For Ba2ZnBiAs (Ima2), the strain along [100] under uniaxial stress that gives a mean nearest-neighbour distance of 2.9744 Å, within 0.0007 Å, is sought with PBE calculations in VASP. Runs can be made at 0, +0.8, +1.6 and +2.4 % and at no other settings.

At 0 %, the result is 2.9701 Å. Because stretching a crystal usually moves its atoms apart, a value that is too low points to +0.8 %. That setting gives 2.9731 Å.

The last step went the right way but not far enough. At +2.4 %, further on, the result is 2.9802 Å. The results at +0.8 % and +2.4 % bracket the target. At +1.6 %, between them, the result is 2.9765 Å. The search ends without a match. The target of 2.9744 Å falls between the results for +0.8 % and +1.6 %, both outside tolerance. +0.8 % comes closest with 2.9731 Å, and linear interpolation puts the target at about +1.11 %.

Table of runs, in order of execution:

```
strain (%),mean nearest-neighbour distance (Å)
0,2.9701
0.8,2.9731
2.4,2.9802
1.6,2.9765
```